Target: band gap of 1.989 eV ± 0.100 eV among 14 crystals of space group Cm. Candidates are calculated one by one with LAK in VASP 6.6.1. Geometry relaxation was done separately, with PBE.

Candidates with their known mean atomic mass:

| candidate | mean atomic mass (u) |
|---|---|
| Sc2HfSiO7 | 37.13 |
| Zn3Cd5S8 | 63.42 |
| Cs2Cu2I3Cl3 | 88.00 |
| AlInP2 | 50.94 |
| MgZn3O4 | 35.56 |
| Zn3Cd5Te8 | 111.19 |
| Ag2Bi2Te3S3 | 111.27 |
| AlGaIn2As4 | 78.25 |
| GaIn3Sb2As2 | 100.94 |
| Ga2In3As3N2 | 73.67 |
| ScAlInN3 | 38.13 |
| Zn3Cd5Se8 | 86.87 |
| Ge4Sn3C3 | 68.27 |
| Ga5Sb2PN2 | 65.11 |

In earlier results for crystals of space group Cm, mean atomic mass and band gap mostly move in opposite directions: a higher mean atomic mass goes with a smaller band gap. The next candidate is chosen on that basis.

The search starts at Ag2Bi2Te3S3, which gives a band gap of 0.000 eV.

The result is too low. Moving to a lower mean atomic mass, AlGaIn2As4 at 78.25 u gives 0.897 eV.

A linear estimate puts the target at a mean atomic mass of about 38.05 u. ScAlInN3 comes nearest with 38.13 u and yields 2.412 eV.

Drawing a straight line through the last two results gives about 49.33 u for the mean atomic mass. Of those left, AlInP2 (50.94 u) is nearest: 2.421 eV.

AlInP2 went the wrong way despite its mean atomic mass, so the mean atomic mass alone does not decide. Continuing. To bring the value down, Zn3Cd5S8 is chosen for its higher mean atomic mass (63.42 u). Result: 2.063 eV.

The result is close enough to 1.989 eV, and the search ends with this crystal.